# Searching crystals of three elements for a target minimum direct gap

Among 16 crystals of three elements, one with a minimum direct gap within 0.100 eV of 2.103 eV is sought. Calculations with revTPSS in VASP 6.6.1 are run for one candidate at a time. These calculations start from structures that had already been relaxed with r2SCAN. The mean atomic mass is already known for every candidate and is listed below.

```
candidate  structure  mean atomic mass (u)
AlIn3Sb4        Amm2                   107
NaNO2           Imm2                    17
KSnAs         P6_3mc                    78
CoAsS          P2_13                    55
Hf2N2O            Cc                    80
TiSiO4          P321                    23
K4PbO4           P-1                    48
ZnPt3O6         Cmmm                    75
BaMg2As2      I4/mmm                    67
Sr3ZnO4         Cmmm                    49
InAgS2         I-42d                    72
Pb2SeS          R-3m                   131
MgSiO3           R-3                    20
HfSn3O8         C2/m                    55
Zn5Te4Se         R3m                    92
Ca5Ga2As6       Pbam                    61
```

Within crystals of three elements, earlier results point to a smaller minimum direct gap for those with a higher mean atomic mass, in most cases. This serves as a guide in the search.

Starting with NaNO2, the calculation gives 2.873 eV. Too high. The search turns to TiSiO4, whose mean atomic mass of 23 u is higher, and finds 3.840 eV. This does not fit the rule of thumb: the result for TiSiO4 is further from the target, showing that mean atomic mass alone does not settle it. The search continues. Since the value is above the target, a candidate with a higher mean atomic mass is chosen: CoAsS, at 55 u. Its result is 1.224 eV. Following a straight line through the previous two results, a mean atomic mass of about 44 u should hit the target. The candidate nearest to that is K4PbO4 (48 u), giving 2.045 eV. That makes it the crystal sought, and the search stops after four runs.